**Searching crystals of space group C2/m for a target band gap**

Among 11 crystals of space group C2/m, we look for one with a band gap of 5.50 eV within 0.20 eV. r2SCAN calculations in VASP handle one candidate after the other. We take the crystal structures from relaxations carried out with PBEsol. We already know the mean atomic mass of every candidate, as the following table shows.

| candidate | mean atomic mass (u) |
|---|---|
| HfGe3O8 | 43.7 |
| Hf4Cr3N7 | 69.1 |
| Mg2N2O7 | 17.1 |
| TiAlBi2O6 | 58.9 |
| Bi2Sb2Te3Se3 | 128.1 |
| TaMnSi2Pb2 | 117.7 |
| V2ZnCdO7 | 35.6 |
| Y2Si2O7 | 31.5 |
| Ge3Pb | 106.3 |
| TaAlO4 | 45.3 |
| YInN2 | 57.9 |

For crystals of space group C2/m, earlier results link a higher mean atomic mass to a smaller band gap in most cases, and the choice of the next candidate follows this trend. The first candidate is HfGe3O8, with a band gap of 2.56 eV. Since the value is too low, we move to a lower mean atomic mass and calculate Y2Si2O7 (31.5 u), which yields 5.49 eV. With this result inside the tolerance, the search is complete.